Matching a target volume per atom within a set of crystals of space group Pmm2

Our question is which of 9 crystals of space group Pmm2 has a volume per atom of 13.69 Å³, allowing a tolerance of 0.20 Å³. We calculate the volume per atom with EAM in LAMMPS 22 Jul 2025, one candidate after another.

Before calculating anything, we collect the known mean atomic mass of every candidate in a table.

| candidate | mean atomic mass (u) |
|---|---|
| Fe3Pd5 | 87 |
| CoNi2Pd | 71 |
| Cu4AuPd3 | 96 |
| AgPtMo2 | 124 |
| CoCuAg2 | 85 |
| Fe3Ni4Pd4Pt | 85 |
| Co4Ni5Cu3 | 60 |
| CoNi6Pt | 76 |
| AgAuPd2 | 129 |

A helpful pattern comes from earlier results for crystals of space group Pmm2: when the mean atomic mass is higher, the volume per atom is mostly larger too. We use this to decide where to look.

We begin with AgAuPd2, whose volume per atom comes out as 15.80 Å³.

To bring the value down toward the target, we pick a crystal with a lower mean atomic mass, namely Cu4AuPd3 with 96 u. It yields 13.73 Å³.

So this is the crystal we were looking for, with a result close enough to 13.69 Å³. The search took two runs.